### The density of TaAlRu2 (P4/mmm) as a function of strain along [100] under uniaxial stress

The question here: at what strain along [100] under uniaxial stress does the density of TaAlRu2 (P4/mmm) reach 11.790 g/cm³, within 0.008 g/cm³? We answer it with PET-OMAD-S calculations in UPET 0.3.1. Only the settings -1.5, -0.75, 0, +0.75 and +1.5 % can actually be computed here.

Starting at 0 %, we obtain 11.870 g/cm³. So far the result is too high. We know that stretching a crystal usually lowers its density. That points us to +0.75 %, and this run gives 11.832 g/cm³. The last two runs, joined by a straight line, point to roughly +1.58 %. We take +1.5 %, the nearest option, which gives 11.793 g/cm³. That meets the target, so we stop after three runs.